Among 9 crystals of space group Pbam, we looked for a crystal whose band gap came to 0.9 eV, to within 0.1 eV, running r2SCAN in VASP 6.6.1 for one candidate at a time.

Earlier calculations had already given us the volume per atom of all the candidates. They are listed here.

| candidate | volume per atom (Å³) |
|---|---|
| Cd2SnO4 | 12.8 |
| Nb2Pd3Te8 | 28.1 |
| Zn2SnO4 | 11.6 |
| Nb2S5 | 26.9 |
| PbZrO3 | 14.4 |
| Nb2Pd3Se8 | 23.4 |
| Ca5Ga2As6 | 24.0 |
| Nb2Pd3S8 | 20.8 |
| Ba2PbO4 | 17.9 |

The choice was guided by earlier results for crystals of space group Pbam, where those with a larger volume per atom mostly had a smaller band gap.

We picked Nb2Pd3Se8 to start with, and it came out at 0.7 eV. To bring the value up, the next pick had a smaller volume per atom. It was Nb2Pd3S8, whose volume per atom was 20.8 Å³, and the result was 0.8 eV. So Nb2Pd3S8 met the target, at 0.8 eV.